Goal: a density of 4.193 g/cm³ ± 0.008 g/cm³ for TiO2 (P4_2/mnm), by varying the biaxial strain in the (001) plane. Calculations: PBE, SIESTA. Only the settings -1.5, -0.75, 0, +0.75 and +1.5 % are available for runs.

At 0 %: 4.153 g/cm³. Value too low. Since stretching a crystal usually lowers its density, next: -1.5 %, giving 4.236 g/cm³.

Drawing a straight line through the last two results gives roughly -0.72 %. The closest setting, -0.75 %, yields 4.195 g/cm³. The target of 4.193 g/cm³ is met within the tolerance, and the search stops here.